The question here is at which biaxial strain in the (001) plane the in-plane stress of Mg4Te2SeS (P-42m) reaches 0.366 GPa, within 0.040 GPa. I answer it with calculations using PBEsol in VASP. The setup allows runs at -1, -0.5, +0.5 and +1 %, with no settings in between or beyond these.

First run: at −0.5 %, the value is −0.189 GPa. So far the result is too low. It is known that more stretching needs more tensile stress. That points to +0.5 % as the next setting, and it gives 0.183 GPa. From the last two runs, a linear estimate gives +0.99 %. The closest setting available is +1 %, and it gives 0.354 GPa. The result is within the tolerance, so no further runs are needed. The search took three runs in total.